### Mean nearest-neighbour distance of WC (rock salt) as a function of biaxial strain in the (110) plane, and where it meets the target

Using MACE-MPA-0 in MACE 0.3.16, I looked for the biaxial strain in the (110) plane that brings the mean nearest-neighbour distance of WC (rock salt) to 2.138 Å, to within 0.002 Å. Keep in mind that we can run it at -1.5, -1, -0.5 and 0 %, and at no other setting.

The first run, at −1 %, gave 2.148 Å. The value so far is too high. Since stretching a crystal usually moves its atoms apart, the next setting belongs on the side that corrects this, so I tried −1.5 %, which gives 2.137 Å. This result is close enough to 2.138 Å, so no further runs are needed. The search took two runs in total. An interpolation between the runs suggests that exactly 2.138 Å would be reached near −1.455 %.